### Finding the biaxial strain in the (001) plane that gives Zn2CdS3 (I-4m2) a chosen mean nearest-neighbour distance

For Zn2CdS3 (I-4m2), the question is at which biaxial strain in the (001) plane the mean nearest-neighbour distance reaches 2.3943 Å, within 0.0020 Å. Calculations with Stillinger-Weber in LAMMPS answer it one run at a time. Only the following settings can be computed: -2, -1, 0, +1 and +2 %.

At 0 %, the starting point, the result is 2.3824 Å. The value so far is too low. Since stretching a crystal usually moves its atoms apart, the next setting to try is +1 %, on the side this points to. It gives 2.3907 Å. Still short of the target, we push on to +2 %. The run there yields 2.3987 Å. The target of 2.3943 Å lies between the results for +1 % and +2 %, two neighbouring settings, but neither of them comes within the tolerance. The closer of the two is +1 %, with 2.3907 Å. A straight line drawn between the two results would reach the target at about +1.5 %.